### Finding the pressure that gives Nb4Se3S (P-6m2) the wanted density

We want the pressure that brings the density of Nb4Se3S (P-6m2) to 7.86 g/cm³, allowing 0.03 g/cm³ either way. Calculations with HSE12s+SOC in the unnamed plane-wave code settle this. The settings we can compute are limited to 0, 5, 10 and 15 GPa.

The first run, at 5 GPa, gives 8.08 g/cm³. The value so far is too high. Since pressure raises the density, the next setting to try is 0 GPa, which gave 7.85 g/cm³. With that, the result is within the tolerance and the search is done.